Among 16 crystals that contain nitrogen, we look for one with a shear modulus of 153.12 GPa within 4.00 GPa, calculating candidates one at a time with PET-MAD-S 1.6+D3(BJ) in UPET.

The formation energy of each candidate, known from earlier calculations, is listed below.

```
candidate          formation energy (eV/atom)
Y2ScInN4 (C2/m)                       −1.6055
Si3GeSn2N8 (Pm)                       −0.5320
GaIn4N5 (R3m)                         −0.2205
Al10GaBN12 (P1)                       −1.5098
Sc4AlGaN6 (Pmmn)                      −1.7797
SiBPN4 (R3)                           −1.0097
AlB3P2N2 (P2_1/m)                     −0.3623
ScBiN2 (C2/m)                         −0.6876
Sc5InN6 (C2/m)                        −1.9240
ScInN2 (Pna2_1)                       −1.0652
ScAl3B2N6 (P1)                        −1.4473
Y2Sc3In2N7 (Imm2)                     −1.5505
AlB2PN2 (Cm)                          −0.6376
HfSi2Ge3N8 (C2)                       −0.7670
Al4N3F3 (C2)                          −2.2196
Y6AlInN8 (C2/m)                       −1.6767
```

Previous results for crystals that contain nitrogen link a higher formation energy mostly to a lower shear modulus, and the choice is based on this.

We start with SiBPN4, whose shear modulus comes out as 92.04 GPa. Since the result is too low, we turn to a lower formation energy and take Sc4AlGaN6 (−1.7797 eV/atom). It gives 155.92 GPa. This result is within tolerance of the target, so this is the crystal sought.